### Selecting a crystal by substitution energy among iodine-doped crystals that contain sulfur

Among 10 iodine-doped crystals that contain sulfur, a crystal with a substitution energy of 0.536 eV, within 0.070 eV, is sought. Each substitution energy comes from an r2SCAN calculation in VASP 6.6.1, done one candidate after another.

Values of the distance to the site's neighbours from earlier calculations are collected below for all candidates.

```
candidate    crystal structure                     defect  mean distance to neighbours (Å)
CdHgS2                     R3m  I-doped, cell of 28 atoms                           3.0555
MgZn5Te3S3                P3m1  I-doped, cell of 36 atoms                           2.8890
Hf2S                  P6_3/mmc  I-doped, cell of 24 atoms                           2.8106
KCu4S3                  P4/mmm  I-doped, cell of 32 atoms                           2.9268
AlGaTeS2                  Imm2  I-doped, cell of 30 atoms                           2.6479
Zn2Cd4Se3S3               P3m1  I-doped, cell of 36 atoms                           3.0160
ZnCdSeS                   P3m1  I-doped, cell of 36 atoms                           2.9485
Hg2SeS                    P3m1  I-doped, cell of 36 atoms                           3.0885
Cd3TeS2                 Cmc2_1  I-doped, cell of 36 atoms                           3.0801
MgCdS2                  P4/mmm  I-doped, cell of 32 atoms                           2.9226
```

Guiding the choice here is a trend from earlier results for iodine-doped crystals that contain sulfur, in which a larger distance to the site's neighbours mostly comes with a lower substitution energy. The search begins with I-doped AlGaTeS2, which gives 1.131 eV. Too high. Next comes I-doped Hf2S, whose distance to the site's neighbours is larger at 2.8106 Å, and it gives 4.121 eV. Contrary to the rule of thumb, the value for I-doped Hf2S is further from the target, so more than distance to the site's neighbours matters. The search proceeds. Since the result is too high, I-doped Hg2SeS is chosen for its larger distance to the site's neighbours (3.0885 Å). It gives 0.101 eV. Drawing a straight line through the last two results points to a distance to the site's neighbours of about 3.0584 Å. I-doped CdHgS2, with 3.0555 Å, is nearest among those left and gives 0.502 eV. The search is complete, since this crystal's result is within the tolerance.